For Hf2SiN4 (I-42d), I need the biaxial strain in the (001) plane that brings the in-plane stress to -6.0 GPa, within 0.8 GPa. The runs use MACE-MPA-0+D3(BJ) in MACE 0.3.16. My choice is limited to -2.4, -1.2, +1.2 and +2.4 %.

First run, at +2.4 %: 8.3 GPa. The value so far is too high. Since more stretching needs more tensile stress, I moved to +1.2 %, which gave 4.2 GPa. Right way, too small a step. I try -1.2 %, which gives -4.2 GPa. Closer, not there yet. I continue to -2.4 % and get -8.4 GPa. The results for -2.4 % and -1.2 % lie on either side of -6.0 GPa, and these two settings are neighbours. Both are outside the tolerance, so the search stops here. -1.2 % comes closest, with -4.2 GPa. A linear estimate gives -1.7 % for the target.

Below are all runs, in the order in which I ran them.

| strain (%) | in-plane stress (GPa) |
|---|---|
| 2.4 | 8.3 |
| 1.2 | 4.2 |
| -1.2 | -4.2 |
| -2.4 | -8.4 |